Target: minimum optical phonon frequency equal to 58.20 cm⁻¹ within 4.00 cm⁻¹, among 9 crystals of the CdI2 type. Method rev-vdW-DF2, code Quantum ESPRESSO, one candidate per run.

Earlier calculations give the following volumes per atom for the candidates:

\begin{tabular}{lr}
\hline
candidate & volume per atom (Å³) \\
\hline
TiTe2 & 26.662 \\
HfTe2 & 29.868 \\
TiS2 & 18.823 \\
HfS2 & 22.038 \\
ZrS2 & 22.483 \\
PbI2 & 42.714 \\
ZrTe2 & 29.898 \\
MgI2 & 34.528 \\
PdO2 & 11.500 \\
\hline
\end{tabular}

Among crystals of the CdI2 type, a larger volume per atom has mostly gone with a lower minimum optical phonon frequency in earlier results, so the search uses that.

The first run, for ZrS2, gives 152.48 cm⁻¹. Above target, so the next candidate has a larger volume per atom: HfTe2 at 29.868 Å³. It gives 95.38 cm⁻¹. Fitting a line through the last two results gives a volume per atom of roughly 34.677 Å³. Of the remaining crystals, MgI2 comes closest with 34.528 Å³, and gives 64.52 cm⁻¹. Too high, so next a crystal with a larger volume per atom: PbI2 (42.714 Å³), which gives 59.04 cm⁻¹. This crystal meets the target within the tolerance. Total: four runs.